Among 10 crystals of two elements, we look for a crystal whose minimum direct gap equals 1.9 eV within 0.2 eV. Each candidate is calculated in turn with PBE in GPAW. The calculations start from structures relaxed with PBEsol. We list the known mean atomic mass of all candidates below.

| candidate | mean atomic mass (u) |
|---|---|
| AlN (rock salt) | 20 |
| Si5Ge3 (Amm2) | 45 |
| Al2O3 (Cmcm) | 20 |
| Ga2S3 (Cc) | 47 |
| BeF2 (rutile) | 16 |
| PbCl2 (Pnma) | 93 |
| BeSe (zinc blende) | 44 |
| CdTe (wurtzite) | 120 |
| K2Se3 (Cmc2_1) | 63 |
| PbF2 (P4_12_12) | 82 |

Earlier results for crystals of two elements show that those with a higher mean atomic mass mostly have a smaller minimum direct gap, and this trend guides the choice among the candidates.

The search begins with K2Se3, which yields 0.8 eV.

Being below the target, this points to a crystal with a lower mean atomic mass, and Ga2S3, at 47 u, yields 1.8 eV.

This crystal is the one sought, and the search ends.